**Which biaxial strain in the (100) plane gives Nb3Ga3N8 (Pm) the mean nearest-neighbour distance we want**

This search looks for the biaxial strain in the (100) plane that gives Nb3Ga3N8 (Pm) a mean nearest-neighbour distance of 1.9300 Å, within 0.0004 Å. All runs use PET-MAD-S 1.6 in UPET. Only a fixed set of settings is available for runs, namely -2, -1, 0, +1 and +2 %.

The first run, at -2 %, gives 1.9205 Å. Given that stretching a crystal usually moves its atoms apart, and with the last value too low, the search moves on to 0 %. That run gives 1.9275 Å. From a straight line through the last two points, the target should be at roughly +0.7 %. At +1 %, the nearest setting, we get 1.9299 Å. That lands within the tolerance, so we are done after three runs.